This search finds the biaxial strain in the (111) plane that gives Li2S (antifluorite) an in-plane stress of -1.1 GPa, within 0.2 GPa. Each run is an AM05 calculation in ABINIT 10.8.3. Calculations are available only at -2.4, -1.2, +1.2 and +2.4 %.

Run one, at +1.2 %: 1.1 GPa. The value so far is too high. Since more stretching needs more tensile stress, the next run uses -1.2 %, which gives -1.2 GPa. This matches the target within the tolerance. The search ends here, after two runs. Exactly -1.1 GPa would follow at about -1.10 %, by interpolation between the runs.